For TaMoSeS3 (P3m1), the task is to find the biaxial strain in the (0001) plane at which the mean nearest-neighbour distance equals 2.471 Å to within 0.001 Å. The runs below are rev-vdW-DF2 calculations done in VASP. You may choose only among -0.8, 0, +0.8 and +1.6 %, since no other settings can be run.

As a starting point, we take 0 %. The result is 2.465 Å. At this point the value is too low. It is known that stretching a crystal usually moves its atoms apart, so the search moves to +1.6 %. The result there is 2.477 Å. If we draw a straight line through the last two results, it meets the target at roughly +0.80 %. We use the closest setting, +0.8 %, and obtain 2.471 Å. This is within the tolerance, so the search ends after three runs.

Here is an overview of all the runs, given in the same order as they were made.

| strain (%) | mean nearest-neighbour distance (Å) |
|---|---|
| 0 | 2.465 |
| 1.6 | 2.477 |
| 0.8 | 2.471 |